Among 14 crystals that contain lutetium, we are looking for a band gap of 1.9 eV, within 0.2 eV, calculating one candidate after another with r2SCAN in GPAW.

The table gives the known mean atomic mass of each candidate.

```
candidate       structure  mean atomic mass (u)
La2Lu2N3F3             Pm                 72.68
Lu2Y3AlO9            P31m                 52.51
LaLuYAlO6              R3                 52.58
Lu2GaInSe6          P-3m1                100.83
LuHf2TaO8             I-4                 70.07
LuScTa2O8              C2                 59.15
LuPdBi       half-Heusler                163.46
La2LuAlO6          P4/mmm                 57.58
LaLuTa2O8              P2                 66.98
Lu3AlC              Pm-3m                112.78
Lu3C2I              P-3m1                112.64
LuInO3               R-3c                 67.56
LuAl2InAs4         P4/mmm                 80.43
Lu3Al4InO12            R3                 46.98
```

In earlier results for crystals that contain lutetium, those with a higher mean atomic mass have tended to show a smaller band gap, and we use that to choose the next candidate. The search opens with LuScTa2O8. Its band gap is 4.3 eV. The result is above the target, so the next pick has a higher mean atomic mass. That is Lu2GaInSe6, with 100.83 u, and it gives 0.0 eV. A straight line through the last two results puts the target at a mean atomic mass of about 82.41 u. Of the candidates left, LuAl2InAs4 comes closest, with 80.43 u, and it gives 0.0 eV. To bring the value up to the target, we chose a crystal with a lower mean atomic mass, namely LaLuTa2O8 at 66.98 u. The result is 4.5 eV. Going by a linear estimate from the last two results, the target lies at a mean atomic mass of about 74.75 u. The best match left is La2Lu2N3F3 at 72.68 u, giving 1.6 eV. That is too low, so we moved to a crystal with a lower mean atomic mass: LuInO3, at 67.56 u. It gives 1.9 eV. This is the one we were looking for, found after six runs.